### Finding a crystal with a wanted mean nearest-neighbour distance among crystals of space group P3m1

Which of 8 crystals of space group P3m1 has a mean nearest-neighbour distance of 2.551 Å, within 0.030 Å? The mean nearest-neighbour distance is calculated with AM05 in VASP, one candidate at a time.

Known for all candidates is the mean atomic mass, listed here:

```
candidate,mean atomic mass (u)
NbAlCN,36
AlGa2N3,35
TaNbMo,123
Cd6SeS5,76
CoPd3Te2S2,87
Al2InSb2As,81
Mg6TeSeS4,40
ScAl4BN6,21
```

Within crystals of space group P3m1, mean atomic mass and mean nearest-neighbour distance mostly rise together in earlier results, with a higher mean atomic mass giving a larger mean nearest-neighbour distance. This guides which candidate comes next.

First up is NbAlCN, with a result of 1.984 Å.

The result is too low. Next is CoPd3Te2S2, whose mean atomic mass is higher at 87 u, and it gives 2.538 Å.

This crystal is the one that was looked for, so the search ends here.